We seek the biaxial strain in the (0001) plane at which CaYMg4 (P-6m2) has a mean nearest-neighbour distance of 3.1808 Å, to within 0.0020 Å, and we use WC in SIESTA 5.4.2 to find it. Our calculations admit no settings other than -1.6, -0.8, 0, +0.8 and +1.6 %.

We start the search at 0 %, which gives 3.1647 Å.
The value so far is too low. Since stretching a crystal usually moves its atoms apart, the next run moves to +0.8 %, which gives 3.1753 Å.
The last step goes the right way but not far enough, so we move on to +1.6 %. It gives 3.1798 Å.
The result is close enough to the target of 3.1808 Å, so no further run is needed.